### Controlling the density of states near the Fermi level of Ti4Al3Ga (Pmmm) through the share of Ti replaced by Zr

Calculations with PBE in CP2K 2026.2 were used to establish the share of Ti replaced by Zr at which Ti4Al3Ga (Pmmm) attained a density of states near the Fermi level of 0.70 states/eV per atom, with a tolerance of 0.01 states/eV per atom. The grid of settings comprised 0, 25, 50, 75 and 100 % only.

The first run, at 75 %, gave 0.74 states/eV per atom. The result exceeded the target. With only one point available, the direction of change was unknown, and a further run at 100 % gave 0.70 states/eV per atom. With this result inside the tolerance, the search ended.